# Which of the crystals that contain gallium has the wanted effective electron mass

The task is to find a crystal with an effective electron mass of 0.50 mₑ, within 0.02 mₑ, among 12 crystals that contain gallium. Each candidate is calculated separately with PBEsol in the unnamed plane-wave code.

Earlier calculations give the minimum direct gap of every candidate. These values are collected in the following table.

\begin{tabular}{lr}
\hline
candidate & minimum direct gap (eV) \\
\hline
Li12Ga4SO11 (Amm2) & 1.8 \\
GaIn3P4 (Cm) & 0.7 \\
GaInC3N6 (R3c) & 2.0 \\
Al2Ga3InAs4P2 (P1) & 1.0 \\
GaInHgTe4 (I-4) & 0.6 \\
AlGa2In2P5 (R3m) & 0.9 \\
MnGa2O4 (spinel) & 1.0 \\
YGa2In3N6 (P3m1) & 0.8 \\
AlGaIn2O6 (P-6m2) & 2.1 \\
ScGa2InO6 (R3) & 2.9 \\
Ga3InCu4O8 (P-3m1) & 1.1 \\
AlGa4InAs6 (Cm) & 0.5 \\
\hline
\end{tabular}

For crystals that contain gallium, previous results link the two properties. A larger minimum direct gap usually comes with a larger effective electron mass. This guides the choice.

1. We begin with YGa2In3N6, which gives 0.25 mₑ.
2. The value lies below the target. A larger minimum direct gap is called for, and Li12Ga4SO11, at 1.8 eV, gives 0.49 mₑ.

This meets the target of 0.50 mₑ within the tolerance. The crystal sought has been found after two runs.